# Selecting from crystals of space group R3m by density of states near the Fermi level

We look among 11 crystals of space group R3m for one with a density of states near the Fermi level of 0.51 states/eV per atom, within 0.02 states/eV per atom. The density of states near the Fermi level is calculated for one candidate at a time, with optB86b-vdW in VASP.

For each candidate, the volume per atom is known from earlier calculations. The values are as follows.

| candidate | volume per atom (Å³) |
|---|---|
| NiTe | 19.10 |
| CdCuO2 | 13.80 |
| NiS | 13.61 |
| ZnPtSeO | 15.30 |
| CuPtSeO | 14.42 |
| CdGeP2 | 23.56 |
| SiPb3 | 36.05 |
| NiSe | 15.84 |
| GaInSbAs | 29.35 |
| GePb2C | 25.87 |
| Si2GeC | 15.17 |

Earlier results for crystals of space group R3m show that a larger volume per atom mostly goes with a lower density of states near the Fermi level. This guides the choice.

First, ZnPtSeO: the density of states near the Fermi level is 0.43 states/eV per atom.

Since the value is too low, we try NiS. Its volume per atom of 13.61 Å³ is smaller. The result is 0.51 states/eV per atom.

With 0.51 states/eV per atom, NiS meets the target.